Of 16 crystals that contain calcium, one is sought whose effective electron mass is 0.672 mₑ, within 0.040 mₑ. Runs use WC in SIESTA 5.4.2, one candidate after another.

The band gap of every candidate is already known from earlier calculations. The values are these.

```
candidate         structure  band gap (eV)
CaZn3O4                Amm2          1.321
Ca6SbAsN2             Fm-3m          0.512
Rb2CaH4              I4/mmm          3.166
CaMgNCl               I-4m2          1.358
CaSiO3     cubic perovskite          3.673
Ca2TiPbO6             Fm-3m          1.850
CaZnS2                 Pmmn          2.273
Ca3SiS                 P3m1          0.767
CaF2               fluorite          7.287
CaMg2BiP               P3m1          0.604
CaClF                P4/nmm          5.714
Ca4Cl5F3                 Pm          4.824
Ca2Zn2SO3              Pmm2          1.346
CaZrO3     cubic perovskite          3.208
CaTiO3     cubic perovskite          1.837
Ca2Pt3O8               R-3m          0.912
```

Earlier results suggest a rule for crystals that contain calcium. Those with a larger band gap mostly show a larger effective electron mass, and the next candidate is picked accordingly.

The first candidate is Ca6SbAsN2, with an effective electron mass of 0.190 mₑ. The result falls short. Choosing a larger band gap leads to Rb2CaH4 (3.166 eV), which gives 0.712 mₑ. Having found the crystal that meets the target, the search stops after two runs.